The aim is to set the pressure so that NaAuC2N2 (R-3) reaches a band gap of 0.66 eV, to within 0.06 eV. Calculations with PBEsol in CP2K are used for this. Structural relaxation was done first, with r2SCAN, not with the method used for the values here. We can only run the calculations at 0, 2.5, 5 and 10 GPa.

At 0 GPa, the starting point, the value is 1.22 eV. The first setting was the outermost one available. Its value was too high. So the remaining choices all lie on one side. We try 5 GPa next and obtain 0.31 eV. Fit a straight line to the last two points. It meets the target at about 3.1 GPa. So the next run is at 2.5 GPa, the nearest setting, and gives 0.67 eV. The result falls within the tolerance. No further runs are needed.

For reference, the runs are set out below in the order in which they were done.

| pressure (GPa) | band gap (eV) |
|---|---|
| 0 | 1.22 |
| 5 | 0.31 |
| 2.5 | 0.67 |